## Searching crystals of space group Pm-3m for a given density

The goal: among 14 crystals of space group Pm-3m, find a density of 7.835 g/cm³. Within 0.300 g/cm³ is fine. The density comes from PET-OMat-S, run in UPET 0.3.1, candidate by candidate. For each candidate we already know the mean atomic mass. Here it is:

| candidate | mean atomic mass (u) |
|---|---|
| Ti3TlN | 72.40 |
| Mg3PH3 | 15.27 |
| Sc3InN4 | 38.21 |
| MnFe3N | 47.30 |
| Sc3GaC | 43.32 |
| Ca3PCl3 | 36.79 |
| Al8Pt7Ru | 105.16 |
| Fe4C | 47.08 |
| Ru4N | 83.66 |
| Cr4C3N | 32.25 |
| Mg3PCl3 | 30.03 |
| Sr3PCl3 | 57.17 |
| Sn4Te3S | 111.21 |
| Nb4CN3 | 53.21 |

We look at earlier results for crystals of space group Pm-3m. Those with a higher mean atomic mass mostly show a higher density. So we choose with that in mind. The first run is Mg3PH3, and it gives 1.583 g/cm³. Too low. So next we want a higher mean atomic mass. That's Ti3TlN, at 72.40 u. It gives 8.031 g/cm³. This crystal fits. The search ends here.